Searching crystals of space group P-4m2 for the desired band gap

Which of 12 crystals of space group P-4m2 has a band gap of 0.7 eV, within 0.1 eV? The candidates were calculated one at a time with AM05 in SIESTA 5.4.2 to answer this. The following table gathers the volume per atom of the candidates, taken from earlier calculations.

| candidate | volume per atom (Å³) |
|---|---|
| Be2TeS | 17.831 |
| Rb3K3Cu2O2 | 31.584 |
| ScInN2 | 15.028 |
| GaInSb2 | 32.257 |
| Cd2SeS | 26.339 |
| GaInP2 | 23.074 |
| HfGeO4 | 10.541 |
| YTaO4 | 11.300 |
| Si3Sn | 23.576 |
| NaLiHgTe2 | 30.098 |
| GaInAs2 | 25.976 |
| LaTaO4 | 12.367 |

For crystals of space group P-4m2, previous results indicate that the band gap is mostly smaller when the volume per atom is larger, and the search made use of this.

Cd2SeS is taken first, and its band gap comes to 0.9 eV. The value is too high, which points to a crystal with a larger volume per atom, and Rb3K3Cu2O2, whose volume per atom is 31.584 Å³, yields 0.2 eV. The value is too low, which points to a crystal with a smaller volume per atom, and NaLiHgTe2, whose volume per atom is 30.098 Å³, yields 0.5 eV. No untried candidate lies in the range where the search now points. The results so far, read together with the guiding rule, indicate a volume per atom between 26.339 Å³ and 30.098 Å³ for the wanted crystal, and every candidate not yet computed lies outside it. The search therefore concludes here, with NaLiHgTe2 at 0.5 eV as the closest result.